Using HSEsol in VASP, the electron affinity was calculated for one candidate at a time, to find which of 12 films that contain oxygen reaches 1.86 eV, within 0.10 eV. Structures were relaxed with PBEsol first, and the properties were then calculated on those fixed structures with a different method.

Earlier calculations give the following values of band gap for the candidates.

```
candidate        crystal structure                     film  band gap (eV)
Sc2BiBrO4(101)              P4/mmm                   10.8 Å           3.76
ZrO2(100)                        –    7 Å, O at the surface           4.98
MgZn3O4(11-20)                 R3m                    8.1 Å           3.16
LaTaN2O(110)                  Fmmm                   11.2 Å           2.11
Lu2O3(10-11)                 P-3m1                    8.1 Å           4.82
Mg2Si2SeO5(100)                  –  12 Å, Se at the surface           1.80
Si2N2O(010)                 Cmc2_1                   11.0 Å           4.56
V2CdO6(010)                   C2/m                    7.1 Å           3.60
ScInCu2O4(010)                C2/m                    8.1 Å           1.96
TiO2(100)                 P4_2/mnm                   11.5 Å           3.61
Gd2O3(0001)                      –   12 Å, O at the surface           5.17
TiSiO4(010)                   Cmmm                    9.5 Å           1.94
```

Within films that contain oxygen, the band gap and the electron affinity have mostly moved in opposite directions in earlier results: a larger band gap, a smaller electron affinity. That helps decide where to look.

The first candidate is V2CdO6(010), whose electron affinity comes out at 4.45 eV.

Since the value is too high, the next candidate should have a larger band gap. That is Gd2O3(0001), at 5.17 eV, and it yields 1.91 eV.

So this is the crystal we were after, and no further candidates need checking.